Search among films that contain lithium for a given density of states near the Fermi level

We search 12 films that contain lithium for a density of states near the Fermi level of 0.168 states/eV per atom, within 0.030 states/eV per atom. One candidate is calculated at a time, with r2SCAN in the unnamed plane-wave code.

For each candidate, the mean nearest-neighbour distance is known from earlier calculations. The table shows these values.

```
candidate,crystal structure,film,mean nearest-neighbour distance (Å)
LiAg(110),CsCl type,4.4 Å,2.771
CaLi2(10-10),P6_3/mmc,15.9 Å,3.238
Li2Mg4CoAu(11-20),R-3m,11.3 Å,2.675
Li5Sc2(110),–,"11 Å, Sc at the surface",3.042
LiHf2Cd(110),–,"9 Å, Li at the surface",2.922
LiCo2CuSi4(010),–,"11 Å, Li at the surface",2.312
Li5Cd2(110),–,"11 Å, Cd at the surface",2.871
LiTiO2(100),I4_1/amd,6.1 Å,1.970
Li2GaAu(110),F-43m,10.9 Å,2.604
LiGaAu(110),half-Heusler,14.9 Å,2.570
LiNb2O5(010),Pmmn,12.1 Å,1.892
LiAl3(111),Cu3Au type,20.9 Å,2.803
```

Earlier results for films that contain lithium show that those with a larger mean nearest-neighbour distance mostly have a higher density of states near the Fermi level. This guides the choice.

Candidate 1 is Li2Mg4CoAu(11-20), with a result of 0.537 states/eV per atom.

This is too high. So a crystal with a smaller mean nearest-neighbour distance is next: LiTiO2(100), with 1.970 Å. It gives 0.185 states/eV per atom.

This is the one that was looked for. The search stops after two runs.